**Adjusting strain along [0001] under uniaxial stress to reach a target density for TaNbN2 (P-6)**

The aim is to find the strain along [0001] under uniaxial stress at which the density of TaNbN2 (P-6) reaches 11.282 g/cm³, within 0.010 g/cm³. This is determined with PET-OMAD-S calculations in UPET. Runs are available at -4.5, -3, -1.5 and 0 % and at no intermediate or further settings.

The first run, at 0 %, gives 11.102 g/cm³. The result so far is too low. Since stretching a crystal usually lowers its density, the next run used -1.5 %, which gave 11.195 g/cm³. A straight line through the last two runs reaches the target at about -2.9 %. The nearest available setting is -3 %, which gives 11.285 g/cm³. This is sufficiently close to the target of 11.282 g/cm³, so the search ends after three runs.